This search varies the biaxial strain in its plane for BiSbSe3 (single layer). The target is a mean nearest-neighbour distance of 2.8696 Å, give or take 0.0020 Å. The calculations use LDA in SIESTA. Runs are possible only at 0, +1.2, +2.4 and +4.8 %.

First run: at 0 %, the value is 2.8602 Å. So far the result is too low. Since stretching a crystal usually moves its atoms apart, the next run uses +1.2 %. The result is 2.8706 Å. This falls within the tolerance of the target value, 2.8696 Å. The search ends after two runs.